The question is which of 9 crystals of space group C222 has a band gap of 4.62 eV, within 0.20 eV. The band gap is calculated with r2SCAN in VASP, one candidate at a time. Before these calculations, the geometries were relaxed with PBE. Each candidate comes with a known mean atomic mass, listed here.

| candidate | mean atomic mass (u) |
|---|---|
| TiSi2O6 | 22.23 |
| AuHgGe8 | 97.86 |
| Ti2VMoSi8 | 38.94 |
| Sn2CO6 | 38.38 |
| ZrHf2GeO8 | 54.07 |
| Cr2MoGe6 | 70.64 |
| HfSi4Ge6Sn | 70.44 |
| ZrHfGe2O8 | 45.25 |
| AuPtSn8 | 134.17 |

Earlier results for crystals of space group C222 show that those with a higher mean atomic mass mostly have a smaller band gap, and this guides the choice of candidates.

The search opens with Sn2CO6, at 2.06 eV. With the result below the target, the search moves to a lower mean atomic mass and takes TiSi2O6 (22.23 u), which gives 4.56 eV. This is the crystal sought, and the search ends.